Which pressure gives GaAlN2 (P-4m2) a minimum direct gap of 3.451 eV, within 0.030 eV? Runs with LDA in CP2K settle this. We may carry out runs at 0, 4, 8, 12 and 16 GPa and at no intermediate or additional settings.

At 0 GPa the result is 3.034 eV. Since the first run was already at an end of the range and came out too low, all remaining settings lie on one side. 8 GPa is next and gives 3.319 eV. A straight line through the two latest results meets the target near 11.7 GPa, so the next run is at 12 GPa: 3.448 eV. This falls within the tolerance, which ends the search.